The task is to find the pressure that gives BiSCl (Pnma) an effective hole mass of 0.79 mₑ, to within 0.01 mₑ. The effective hole mass is calculated with r2SCAN+D3(BJ) in GPAW. Calculations can be run only at the settings 0, 1.5, 3 and 6 GPa.

Starting at 3 GPa, we obtain 0.61 mₑ. This is too low. One run does not show which way to go, so a second run follows at 0 GPa. It gives 0.79 mₑ. This lies within the tolerance. The search ends here.